The task is to find, among 13 films that contain oxygen, a crystal with an electron affinity of 3.385 eV, within 0.200 eV. We calculate the electron affinity for one candidate after another, with PBE in Quantum ESPRESSO 7.5.

The table below summarizes the band gap of each candidate, taken from earlier calculations.

```
candidate       crystal structure                    film  band gap (eV)
HfO2(010)                  Pca2_1                  10.1 Å            3.6
ZnSnO3(001)                  C2/m                  12.0 Å            1.5
LiNbO3(11-20)                 R3c                   7.8 Å            3.1
LaAlO3(100)                I4/mcm                   8.1 Å            3.7
TiO2(001)                    Pnma                  18.1 Å            2.5
ScGaO3(100)                  Pnma                  10.8 Å            2.6
MgSiO3(100)                  C2/m                  20.8 Å            3.2
CaLaAlO4(100)                I4mm                   9.3 Å            2.7
TeO3(11-20)                  R-3c                   7.6 Å            0.4
Hf2Sn3O10(110)                  –  7 Å, Hf at the surface            1.7
SnSiO4(110)              I4_1/amd                   9.3 Å            1.8
AlGaO3(10-11)                 R-3                  12.2 Å            2.5
GeSnO4(100)               P-42_1m                   4.7 Å            2.2
```

Earlier results for films that contain oxygen show that those with a larger band gap mostly have a smaller electron affinity. We use this to guide the choice of candidates. The calculation for LiNbO3(11-20) comes first and gives 4.114 eV. This is too high, so we turn to a crystal with a larger band gap: HfO2(010), whose band gap is 3.6 eV. It gives 3.483 eV. This is close enough to the target, so we have found the crystal in question.